**Refractive index of BaSrTi2O6 (P4mm) as a function of biaxial strain in the (001) plane**

This search seeks the biaxial strain in the (001) plane at which the refractive index of BaSrTi2O6 (P4mm) equals 2.54 within 0.01, computed with PBEsol in VASP. The accessible settings are restricted to -1.5, 0, +1.5 and +3 %.

We begin at 0 % and obtain 2.51. A second point is needed, as the value is too low and its trend unknown. At -1.5 %, it is 2.47. A straight line through the last two runs reaches the target at about +1.1 %. The nearest available setting, +1.5 %, gives 2.56. Between the adjacent settings 0 % and +1.5 %, the result crosses the target of 2.54 without either falling within tolerance. +1.5 % is closest, with 2.56. Linear interpolation gives about +0.9 %.